Dependence of the uniaxial stress of CuAuSn2 (Pmma) on the strain along [010] under uniaxial stress

I looked for the strain along [010] under uniaxial stress at which the uniaxial stress of CuAuSn2 (Pmma) reaches −1.078 GPa, within 0.100 GPa, by calculating it with PBE in VASP. Only -3, -1.5, +1.5 and +3 % can be used as settings.

A first run at +3 % results in 0.991 GPa.

At this point the result was too high. It is known that more stretching needs more tensile stress, so the next run used −1.5 % and gave −0.763 GPa.

A straight line through the last two runs reaches the target at about −2.3 %. The nearest available setting is −3 %, which gives −1.427 GPa.

The neighbouring settings −3 % and −1.5 % give results on either side of the target of −1.078 GPa, and no setting between them is available. Neither result lies within the tolerance. The closest is −1.5 %, with −0.763 GPa, and a straight line through both results meets the target near −2.2 %.